# Which of the point defects in crystals that contain indium comes closest to the wanted substitution energy

The goal is a crystal with a substitution energy of −0.4 eV, within 0.1 eV, from among 9 point defects in crystals that contain indium. Each candidate is computed separately using SevenNet-l3i5 in SevenNet 0.13.0.

Earlier calculations provide the following distance to the site's neighbours for the candidates.

```
candidate	crystal structure	defect	mean distance to neighbours (Å)
ScInN2	R-3m	C-doped, cell of 28 atoms	2.2997
InAlN2	Cm	C-doped, cell of 36 atoms	2.0245
TaInS2	P-6m2	Br-doped, cell of 36 atoms	2.6219
Zr3InN2	P6_3/mmc	P-doped, cell of 36 atoms	2.5065
InPbTe2	R-3m	Sn-doped, cell of 28 atoms	3.1885
YSc2InN4	P4/mmm	O-doped, cell of 32 atoms	2.4039
In2SbAs	I-42d	S-doped, cell of 32 atoms	2.7221
Hf4InN3	P6_3/mmc	C-doped, cell of 48 atoms	2.2571
GaIn3N4	P3m1	S-doped, cell of 32 atoms	2.4567
```

For point defects in crystals that contain indium, earlier results indicate that the substitution energy is mostly lower where the distance to the site's neighbours is larger. This serves as a guide.

Starting with C-doped Hf4InN3, the result is 1.2 eV.

To bring the value down, a candidate with a larger distance to the site's neighbours is taken: P-doped Zr3InN2, at 2.5065 Å. The result is 1.4 eV.

The value for P-doped Zr3InN2 went against the rule of thumb, away from the target. This shows that the distance to the site's neighbours does not account for everything. The search carries on. Since the value is too high, the search moves to a larger distance to the site's neighbours. S-doped In2SbAs, with 2.7221 Å, gives −0.3 eV.

This crystal fulfils the condition. The search ends after three runs.